Determination of the strain along [11-20] under uniaxial stress at which Ga2InN3 (P6_3mc) attains a given volume per atom

The volume per atom of Ga2InN3 (P6_3mc) is to be brought to 12.765 Å³, with a tolerance of 0.010 Å³, by varying the strain along [11-20] under uniaxial stress. All values are obtained from PBEsol calculations in Quantum ESPRESSO. The settings at which a calculation may be performed are restricted to 0, +1, +2 and +3 %.

First, the calculation is carried out at +2 %. The result is 12.788 Å³. The next setting is fixed by the observation that stretching a crystal usually gives it more volume. As the present value is too high, the run is made at 0 %. It gives 12.676 Å³. As the target lies between the outcomes at 0 % and +2 %, the next run is placed at +1 %. This yields 12.734 Å³. The target 12.765 Å³ lies between the results for the neighbouring settings +1 % and +2 %, but neither result falls within the tolerance. The closest is obtained with +2 %, namely 12.788 Å³. A straight line between the two results reaches the target at about +1.6 %.

All runs described above are listed below in the order in which they were carried out.

| strain (%) | volume per atom (Å³) |
|---|---|
| 2 | 12.788 |
| 0 | 12.676 |
| 1 | 12.734 |